The question to be answered is which of 11 crystals that contain germanium has an effective electron mass of 0.6 mₑ, within 0.1 mₑ. The effective electron mass is calculated for one candidate at a time with PBEsol in GPAW 26.7.0. The table below lists the minimum direct gap of the candidates, taken from earlier calculations.

```
candidate,minimum direct gap (eV)
Hf3GeO8 (P2/m),2.429
TiGe2SnO6 (Fm-3m),1.849
WGe3O8 (C2),1.059
CsGeI2Cl (Pmm2),0.658
HfSiGe4N8 (C2/m),0.960
HfGeO4 (P321),3.698
SiGePbN4 (Pm),0.502
Cs2Ge2I3Br3 (Cm),0.457
HfGe3O8 (Immm),1.486
Hf2Zn2GeO8 (C2/m),2.675
Mg2Ge2N3Cl3 (R3),1.849
```

Earlier results for crystals that contain germanium show a tendency for a larger minimum direct gap to go with a larger effective electron mass, and this tendency guides the search. HfGe3O8 is calculated first. The result is 0.3 mₑ. A value below the target calls for a crystal with a larger minimum direct gap. The choice falls on Hf2Zn2GeO8 (2.675 eV), which yields 0.4 mₑ. As the result is too low, HfGeO4 is taken next, its minimum direct gap of 3.698 eV being larger. The calculation gives 0.7 mₑ. This result is within the tolerance of the target, so the search among the crystals is complete.